Screening crystals that contain zinc for a chosen effective hole mass

I go through 10 crystals that contain zinc one by one, calculating the effective hole mass with RPBE in GPAW, until one is within 0.008 mₑ of 0.350 mₑ. For each candidate the band gap is already known from earlier calculations, as follows.

| candidate | band gap (eV) |
|---|---|
| Li2Zn2AsP (P-4m2) | 0.900 |
| Li4Zn4AsP3 (P-43m) | 1.116 |
| LiZnAs (half-Heusler) | 0.477 |
| MgZn3Te4 (P-43m) | 1.257 |
| Mg3ZnTe4 (P-43m) | 1.855 |
| CdZnS2 (P-4m2) | 1.427 |
| ZnBeS2 (P-4m2) | 3.233 |
| LiZnP (half-Heusler) | 1.421 |
| MgZnTe2 (P-4m2) | 1.517 |
| Zn3TeSeS (P3m1) | 0.412 |

I go by a trend from earlier results for crystals that contain zinc: the ones with a larger band gap mostly also have a larger effective hole mass.

1. For Mg3ZnTe4, the first candidate, the effective hole mass is 0.372 mₑ.
2. Above target, so I go to CdZnS2, with a smaller band gap of 1.427 eV, and get 0.348 mₑ.

It matches 0.350 mₑ within the tolerance, so this is the crystal I wanted.